### Finding the biaxial strain in the (0001) plane that gives HfZn2SnO6 (R3) its desired density

Calculations with PBE, performed in SIESTA 5.4.2, are used to locate the biaxial strain in the (0001) plane at which HfZn2SnO6 (R3) has a density of 7.44 g/cm³, within 0.02 g/cm³. Calculations are available only at the following settings: -2, -1, 0, +1 and +2 %.

At 0 %, the starting point, the calculation returns 7.32 g/cm³.

It is well established that stretching a crystal usually lowers its density. As the current result was too low, the setting -2 % was the sensible next choice, and it returned 7.47 g/cm³.

The target lies between the results at -2 % and 0 %, so the next run is at -1 %, between the two. It gives 7.39 g/cm³.

No setting met the target. The results at -2 % and -1 %, which are neighbouring settings, bracket 7.44 g/cm³, yet neither lies within the tolerance. The closer of the two is -2 %, at 7.47 g/cm³, and a straight-line interpolation between them reaches the target near -1.6 %.

All runs mentioned in the preceding account appear in the table below, listed in the order in which they were performed.

| strain (%) | density (g/cm³) |
|---|---|
| 0 | 7.32 |
| -2 | 7.47 |
| -1 | 7.39 |